Aim: find which of 10 crystals that contain indium has a band gap of 0.540 eV, within 0.030 eV. The band gap is calculated with PBEsol+D3(BJ) in GPAW, one candidate at a time. The crystal structures were relaxed beforehand with PBEsol, a different method. Each candidate's mean atomic mass is already available:

```
candidate      structure  mean atomic mass (u)
AlGaIn2Bi2As2       Pmm2                   112
GaIn2Sb2As          P3m1                   103
In3Sb2As           P-3m1                   110
AlGaIn2SbAs3          Cm                    84
GaIn2SbAs2            Cm                    95
AlIn3As2P2            Cm                    73
GaIn4P5             Imm2                    68
Al3InP4               Pm                    40
Al2InSb2As          P3m1                    81
AlGa2In2As5        I-4m2                    77
```

Earlier data on crystals that contain indium: mean atomic mass and band gap mostly move in opposite directions. So a higher mean atomic mass points to a smaller band gap. This guides the selection.

First candidate: Al2InSb2As. Its band gap comes out at 0.234 eV. Below the target. Next candidate: GaIn4P5, with a lower mean atomic mass of 68 u. Result: 0.706 eV. A straight line through the last two results puts the target at a mean atomic mass of about 73 u. Of the candidates left, AlIn3As2P2 comes nearest with 73 u, and it gives 0.549 eV. This crystal meets the target. The search is complete.